# Selecting crystals that contain bismuth by band gap

Among 12 crystals that contain bismuth, one with a band gap of 4.434 eV within 0.200 eV is sought. LDA calculations in Quantum ESPRESSO 7.5 treat one candidate at a time.

The candidates and their mean atomic masses, known in advance:

```
candidate      structure  mean atomic mass (u)
AgBiO2              R-3m                 87.21
TaPb2BiO6          Fm-3m                 90.03
NaBiF4              R-3m                 51.33
Bi2SeO2           I4/mmm                105.79
Li2BiF5             I4/m                 39.73
AgBiO2            P2_1/m                 87.21
K2SnBiAsS6            P3                 61.20
SnPbBi2              R3m                185.97
BiSeI               Pnma                138.28
Ga5InBi3As3         P3m1                109.60
LiBiO3              R-3c                 52.78
Ba6Na2TaBiO12        R-3                 65.99
```

Within crystals that contain bismuth, earlier data link a higher mean atomic mass with a smaller band gap in most cases. This guides the choice, and the rule is not applied beyond crystals that contain bismuth.

The search begins with Ga5InBi3As3, whose band gap comes out at 0.000 eV.

Below target, so a lower mean atomic mass is needed. NaBiF4, at 51.33 u, gives 4.467 eV.

This crystal is the one that was looked for. No further candidates are checked.